The pressure at which GeO2 (rutile) attains a chosen volume per atom

Using GPAW with LDA, we looked for the pressure at which GeO2 (rutile) attains a volume per atom of 8.91 Å³, accepting results within 0.02 Å³. Runs are available at 0, 2.5, 5, 7.5 and 10 GPa and at no other settings.

A first run at 2.5 GPa returns 9.15 Å³. The value so far is too high. Since pressure lowers the volume per atom, the next run moved to 7.5 GPa, which gave 8.99 Å³.

The linear estimate based on the last two runs is about 10.0 GPa. Running at 10 GPa, the nearest setting on offer, gives 8.92 Å³. The result falls within the tolerance, so this setting is the one we keep.